**Search over share of Bi replaced by Sb for a chosen volume per atom of PdPt3Bi8 (R-3)**

Target for PdPt3Bi8 (R-3): a volume per atom of 24.07 Å³, within 0.20 Å³. I vary the share of Bi replaced by Sb and calculate each setting with MACE-MPA-0 in MACE. My calculations are restricted to 0, 12.5, 62.5, 87.5 and 100 %, so the answer has to come from those runs.

First run at 100 %: 23.51 Å³.

Result of the first run too low, and that run used the extreme setting at its end of the range. So I can only move one way. 87.5 % gives 23.94 Å³.

This is close enough to 24.07 Å³, and the search ends.